**Adjusting the biaxial strain in the (001) plane to reach a required density of Ga5InN6 (Cm)**

The question is at which biaxial strain in the (001) plane the density of Ga5InN6 (Cm) reaches 6.179 g/cm³, within 0.005 g/cm³. This is answered by calculations with SevenNet-l3i5 in SevenNet 0.13.0. The available settings are limited to -1.5, -1, -0.5 and 0 %.

At 0 %, a value of 6.110 g/cm³ is obtained.

The value so far is too low. Since stretching a crystal usually lowers its density, the next run uses −0.5 %, which gives 6.146 g/cm³.

From a straight line through the two most recent results, the target should be met near −0.96 %. The run was made at −1 %, the nearest possible setting, giving 6.182 g/cm³.

With this, the tolerance is satisfied and the search was stopped.